Finding the biaxial strain in the (110) plane at which CoPt3 (Cu3Au type) reaches a chosen volume per atom

The question here is at which biaxial strain in the (110) plane the volume per atom of CoPt3 (Cu3Au type) reaches 14.36 Å³, within 0.03 Å³. Calculations with PBEsol in Quantum ESPRESSO answer it. Keep in mind that we can only run the calculations at -1, 0, +1 and +2 %, so the answer has to be one of those settings.

A first run at 0 % gives 14.01 Å³.

The current result is too low, and stretching a crystal usually gives it more volume. Putting those two together, the next setting to try was +1 %. It gave 14.18 Å³.

A linear estimate from the last two runs suggests +2.1 %. I ran the nearest available setting, +2 %, and got 14.37 Å³.

That is within the tolerance, so the search stops here.